Aim of this experiment: find, among 16 crystals that contain iridium, one with a maximum zone-centre phonon frequency without LO shift of 193 cm⁻¹ (tolerance 20 cm⁻¹). Method: SevenNet-0 in SevenNet, one candidate after the other. The table below lists the mean nearest-neighbour distance of each candidate, known from earlier calculations.

\begin{tabular}{lrr}
\hline
candidate & structure & mean nearest-neighbour distance (Å) \\
\hline
Cu3Ir & R-3m & 2.595 \\
LiSc2Ir & Heusler & 2.836 \\
TiIr3O8 & P2/m & 1.985 \\
TaVIr2O8 & Cmm2 & 1.983 \\
Co2IrSi6 & P-3m1 & 2.314 \\
Co3IrSi3Ge & Pm & 2.332 \\
Co2IrSi6 & I4/mmm & 2.349 \\
NiCu2Ir & Cm & 2.531 \\
ZrVIrSi2 & I-4m2 & 2.483 \\
NiPd2IrGe2 & P-4m2 & 2.450 \\
IrRuSiGe & Pmn2\_1 & 2.449 \\
Al5CuIr & P-6m2 & 2.644 \\
Co3NiIr2 & C2/m & 2.522 \\
FeCoPdIr & Pmmm & 2.614 \\
NiIrSiGe & P4mm & 2.457 \\
Al5CoCuIrRu2 & Pm & 2.528 \\
\hline
\end{tabular}

To guide the choice, we rely on a trend seen in earlier results for crystals that contain iridium: where the mean nearest-neighbour distance is larger, the maximum zone-centre phonon frequency without LO shift is mostly lower.

We begin with IrRuSiGe. Result: 321 cm⁻¹. The result is above the target. We therefore choose a candidate with a larger mean nearest-neighbour distance, namely FeCoPdIr (2.614 Å), and obtain 192 cm⁻¹. That meets the target of 193 cm⁻¹, so the search stops with this crystal.